**Selection of a crystal with a chosen volume per atom from crystals that contain phosphorus**

Which of 11 crystals that contain phosphorus has a volume per atom of 23.4 Å³, within 0.6 Å³? The volume per atom is calculated with LDA in VASP, one candidate at a time. The mean atomic mass of each candidate is already known and is listed below.

| candidate | mean atomic mass (u) |
|---|---|
| Ga4Sb2AsP (Ama2) | 78.5 |
| Al2B2PN3 (Pmm2) | 18.6 |
| Al4B4AsP3N4 (P-6m2) | 23.4 |
| Al2InBP4 (Pm) | 37.9 |
| GaIn2P3 (P3m1) | 65.4 |
| CoP (WC type) | 45.0 |
| Ga6AsP2N3 (P31m) | 49.8 |
| Al3In3Sb5P (Cm) | 88.8 |
| B2SbP (P-4m2) | 43.6 |
| In4As3P (P-43m) | 89.4 |
| AlGa4P5 (R3m) | 46.1 |

The choice is guided by earlier results for crystals that contain phosphorus. In these, a higher mean atomic mass mostly accompanies a larger volume per atom.

The calculation for Ga6AsP2N3, the first candidate, yields 15.5 Å³. This is too low, so a crystal with a higher mean atomic mass is next: Al3In3Sb5P, with 88.8 u. It gives 29.5 Å³. A straight line through the two most recent points reaches the target at a mean atomic mass of roughly 71.8 u. The nearest candidate left is GaIn2P3, at 65.4 u, and its result is 23.1 Å³. This crystal is the one sought, and the search ends.